### Finding the biaxial strain in the (100) plane that gives TaNbVN3 (Pm) a chosen in-plane stress

Calculations with MACE-MPA-0, run in MACE, can tell us at which biaxial strain in the (100) plane the in-plane stress of TaNbVN3 (Pm) comes to 7.3 GPa, within a tolerance of 1.0 GPa. It helps to keep in mind that the calculations cover just -2.4, -1.2, +1.2 and +2.4 %, and nothing beyond these settings.

The first run, at +2.4 %, gives 13.8 GPa.

With the current result too high, physics offers a clear hint: more stretching needs more tensile stress. Following that hint, the search moves to -1.2 %, which gives -7.6 GPa.

A straight line through the last two runs reaches the target at about +1.3 %. The nearest available setting is +1.2 %, which gives 7.1 GPa.

This result is within the tolerance, which brings the search to an end.